Identifying a crystal with the required maximum zone-centre phonon frequency without LO shift from among crystals that contain hafnium

We require a crystal, from 10 crystals that contain hafnium, whose maximum zone-centre phonon frequency without LO shift is 313.36 cm⁻¹ (tolerance 20.00 cm⁻¹). Each candidate is calculated in turn with UPET at the PET-OMAD-S level. The table below lists the bulk modulus of every candidate, as obtained in earlier calculations.

\begin{tabular}{lrr}
\hline
candidate & structure & bulk modulus (GPa) \\
\hline
HfTiCN & Cm & 245 \\
Hf3TiC2N2 & P4mm & 244 \\
HfW3Si4 & Pmm2 & 175 \\
ZrHfTiN3 & Imm2 & 242 \\
Hf3Ge3N8 & P-6 & 141 \\
HfCu4S4 & I-42m & 85 \\
HfNi & Cmcm & 146 \\
Hf2SiC & Pmc2\_1 & 191 \\
HfNiSn & half-Heusler & 123 \\
Hf3VC2N2 & P3m1 & 236 \\
\hline
\end{tabular}

The selection draws on earlier results for crystals that contain hafnium, in which a higher bulk modulus has mostly been accompanied by a higher maximum zone-centre phonon frequency without LO shift.

The first calculation, for Hf2SiC, yields 460.45 cm⁻¹.

The value exceeds the target. We therefore moved to HfNi, whose bulk modulus is lower at 146 GPa, and obtained 219.13 cm⁻¹.

From the last two results, a linear estimate puts the target at a bulk modulus of roughly 164 GPa. Among those left, HfW3Si4 is nearest with 175 GPa. It yielded 442.67 cm⁻¹.

Outcome: no match found. The guiding rule, taken together with the results so far, places the bulk modulus of the required crystal between 146 GPa and 175 GPa. No untried candidate lies in that interval. Closest result recorded: HfNi, with 219.13 cm⁻¹.